## A search over biaxial strain in the (0001) plane for a target Drude plasma energy of Ru (hcp)

This section searches for the biaxial strain in the (0001) plane that brings the Drude plasma energy of Ru (hcp) to 8.84 eV, within 0.03 eV. All runs use PBE in VASP 6.6.1. Our runs are limited to the settings -3, -2, -1 and 0 %.

The search starts at -3 %, where the result is 9.22 eV.

I start at one end of the range, and the result is too high. This leaves settings on one side only. With -1 %, the value becomes 8.83 eV.

Since the value is within the tolerance, the search ends.